Which of 11 crystals of three elements has a density of 5.9 g/cm³, within 0.4 g/cm³? We calculated the density for one candidate at a time with r2SCAN in the unnamed code.

Known values of the mean atomic mass for the candidates are as follows.

| candidate | mean atomic mass (u) |
|---|---|
| HfPtSi (Pnma) | 134 |
| Fe3Mo3Sn2 (P-6m2) | 87 |
| Cu3SeS2 (P3m1) | 56 |
| PdRhO2 (R-3m) | 60 |
| Cs2ZrI6 (Fm-3m) | 124 |
| Lu2Ti2O7 (Fd-3m) | 51 |
| CaAgP (P-62m) | 60 |
| InAu6Sn (P-6m2) | 177 |
| NbMoN2 (R-3m) | 54 |
| Mg2SiO4 (P-3m1) | 20 |
| MgGeN2 (P3m1) | 31 |

Among earlier results for crystals of three elements, those with a higher mean atomic mass mostly have a higher density, which guides the choice here.

The first candidate is NbMoN2, with a density of 8.6 g/cm³. Above the target, hence a lower mean atomic mass: MgGeN2, with 31 u, gives 4.3 g/cm³. Linearly, the target should lie at a mean atomic mass of about 40 u. The nearest remaining crystal is Lu2Ti2O7 (51 u), which gives 7.4 g/cm³. No crystal was found. On the evidence gathered and the rule steering the search, the mean atomic mass ought to lie between 31 u and 51 u, and no untried candidate has a mean atomic mass in that range. The best result was Lu2Ti2O7's, at 7.4 g/cm³.